Question: at which pressure does the density of Si3GeO8 (Fmm2) reach 2.18 g/cm³, within 0.01 g/cm³? Calculations with PBEsol in VASP are used to answer it. Runs are available only at 0, 3, 6 and 12 GPa.

At 0 GPa, the starting point, the result is 2.13 g/cm³.

Current result: too low. It is known that pressure raises the density. That points to 6 GPa, which gives 2.23 g/cm³.

Drawing a straight line through the last two results puts the target near 3.0 GPa. At 3 GPa, the nearest setting available, the result is 2.18 g/cm³.

That is within tolerance of the target, so the search stops here.